We seek the biaxial strain in the (001) plane at which InCu7O4 (C2/m) has an effective hole mass of 1.451 mₑ, to within 0.007 mₑ. The answer comes from PBE calculations run in VASP. Runs can be carried out at 0, +1.2, +2.4 and +3.6 %, and at no other setting.

Starting at +2.4 %, the calculation returns 1.353 mₑ. The target lies above this value. A second run at +3.6 % is needed to see which way the value moves. It returns 1.310 mₑ. A linear estimate from the last two results points to about -0.3 %. The closest setting that can be used is 0 %. It yields 1.448 mₑ. This result is within the tolerance. No further run is needed.

The table below lists all runs described above. They appear in the order in which they were made.

\begin{tabular}{lr}
\hline
strain (\%) & hole mass (mₑ) \\
\hline
2.4 & 1.353 \\
3.6 & 1.310 \\
0 & 1.448 \\
\hline
\end{tabular}